### Mean nearest-neighbour distance of SiO2 (Fd-3m) as a function of share of Si replaced by Sn

The question is at which share of Si replaced by Sn the mean nearest-neighbour distance of SiO2 (Fd-3m) reaches 1.785 Å, within 0.020 Å. We answer it with HSE06 calculations in VASP. For this question, the choice is limited to 0, 25, 75 and 100 %, since those are the only settings at which runs are possible.

At 100 %, the result is 1.907 Å.

Starting from an extreme setting, the first result was too high. Settings on that side are exhausted by definition, so we move inward to 75 %. The result there is 1.778 Å.

This falls inside the tolerance, so no further runs are needed. In total the search took two runs.

By interpolation between the runs, the value would hit 1.785 Å exactly at roughly 76.4 %.